Looking for the pressure that gives Ga2PN (P-4m2) a density of 4.990 g/cm³ (within 0.020 g/cm³). Using PBEsol in the unnamed plane-wave code. Settings are limited to 0, 2, 4 and 8 GPa. Other values cannot be run.

Initial setting 8 GPa. Got 5.280 g/cm³. Value too high at this point. Pressure raises the density, so we try 2 GPa next. The run gives 5.059 g/cm³. A line through the last two points hits the target near 0.1 GPa. Closest option is 0 GPa. Got 4.977 g/cm³. Close enough to 4.990 g/cm³. Search done after three runs.